We screen 11 crystals that contain silicon for a minimum direct gap of 3.527 eV, with a tolerance of 0.200 eV. Each calculation uses AM05 in Quantum ESPRESSO and treats a single candidate. We used structures relaxed previously with PBEsol. The table below lists the known mean atomic mass of each candidate.

```
candidate     structure  mean atomic mass (u)
ZrSi2GeO8           I-4                  29.0
Si3Ge3N8             Pm                  29.6
HfSiO4            P-6m2                  45.1
TiSi2O6              C2                  22.2
ZrHf2SiO8          Pmm2                  50.4
Si3Ge               R3m                  39.2
Si5GeN8           F-43m                  23.2
Mg2SiSnN4           I-4                  31.4
ZrHfTiSiS8          I-4                  50.2
SiGe        zinc blende                  50.4
SiO2           P4_12_12                  20.0
```

Among crystals that contain silicon, those with a higher mean atomic mass mostly have a smaller minimum direct gap, according to earlier results. The search uses this trend. ZrSi2GeO8 is calculated first. The result is 2.396 eV. The result undershoots. A lower mean atomic mass should help, so we take SiO2 (20.0 u). It returns 5.693 eV. By a linear estimate, the target corresponds to a mean atomic mass of about 25.9 u. Si5GeN8, at 23.2 u, is the nearest remaining choice. It yields 3.498 eV. The search is complete after three runs, as this crystal meets the target within the tolerance.